The aim is to find which of 11 crystals of four elements has an effective electron mass of 0.423 mₑ, to within 0.010 mₑ. The effective electron mass is calculated for one candidate at a time with optB88-vdW in CP2K. The crystal structures were relaxed beforehand with PBE.

The minimum direct gap of each candidate, known from earlier calculations, is listed below.

```
candidate    structure  minimum direct gap (eV)
Sc2Ga2InN5        R-3m                      1.4
Zn4Cd4SeS7        P3m1                      1.0
Al2GaB2N5          R3m                      3.5
LuZnAlC2         P-4m2                      1.1
LuMgAlC2         P-4m2                      1.2
Ge2SnTeSe2        P3m1                      0.5
Ba2ZrSnO6        Fm-3m                      3.9
Al6Sb2As3P        P3m1                      0.4
GaInBN3           P3m1                      0.8
Al4In3As2P5         Cm                      1.1
ZnAg2SiSe4         I-4                      0.8
```

Earlier results for crystals of four elements show that those with a larger minimum direct gap mostly have a larger effective electron mass, which guides the choice of candidate. The first calculation, for ZnAg2SiSe4, gives an effective electron mass of 0.093 mₑ. As the result is too low, the search moves to a larger minimum direct gap, choosing Al2GaB2N5 (3.5 eV). This gives 0.423 mₑ. This is the crystal that matches 0.423 mₑ, so the search finishes here.